**Finding the biaxial strain in the (0001) plane at which Sb2Te2Se (R-3m) reaches a given mean nearest-neighbour distance**

We want to find the biaxial strain in the (0001) plane that brings the mean nearest-neighbour distance of Sb2Te2Se (R-3m) to 3.005 Å, with a tolerance of 0.001 Å, using PBE+D3(BJ) calculations in the unnamed plane-wave code. The setting cannot be varied freely here, because results can be obtained at 0, +1, +2 and +3 % and at no other values.

The first run, at 0 %, gives 2.986 Å.

At this stage the value is too low. It is known that stretching a crystal usually moves its atoms apart, and so the setting +1 % should bring the value closer to the target. The run gives 2.995 Å.

A straight line through the last two runs reaches the target at about +2.1 %. The nearest available setting is +2 %, and it gives 3.005 Å.

The result is within the tolerance of the target, so we stop here, having made three runs.